### Identification of a crystal with a given minimum direct gap among crystals of three elements

Calculations with PBE0 in VASP are made, one candidate after another, to find which of 10 crystals of three elements reaches a minimum direct gap of 5.0 eV within 0.2 eV. The crystal structures had previously been relaxed with PBE, and these calculations were made on the relaxed structures. The candidates, together with their known mean atomic mass, are as follows:

| candidate | structure | mean atomic mass (u) |
|---|---|---|
| Al3InO6 | R3 | 29.2 |
| SnSiO4 | P-3m1 | 35.1 |
| ZrSi2O6 | C222 | 27.0 |
| HfTiO4 | I-4m2 | 48.4 |
| AlGa4Sb5 | Imm2 | 91.5 |
| NaHO | Cmcm | 13.3 |
| GaInSb2 | P3m1 | 107.0 |
| Mg2Ge3O8 | P6_3mc | 30.3 |
| YSc2N3 | Immm | 36.8 |
| BiSbTe3 | Cc | 142.7 |

The choice follows a trend seen in earlier results for crystals of three elements, in which a higher mean atomic mass mostly goes with a smaller minimum direct gap.

The first calculation concerns Al3InO6, and the result is 6.0 eV.

Being too high, this result points to a crystal with a higher mean atomic mass. The choice falls on HfTiO4 (48.4 u), which yields 4.6 eV.

A straight line through the preceding two results points to a mean atomic mass of about 42.9 u. The candidate nearest this value is YSc2N3 (36.8 u), for which 2.3 eV is obtained.

The outcome for YSc2N3 departs from what the mean atomic mass would suggest, moving away from the target. With this in mind, the search is continued. Since the value is too low, Mg2Ge3O8 is calculated next, its mean atomic mass (30.3 u) being lower. The result is 5.1 eV.

This value agrees with the target of 5.0 eV within the tolerance, so this crystal is the one sought.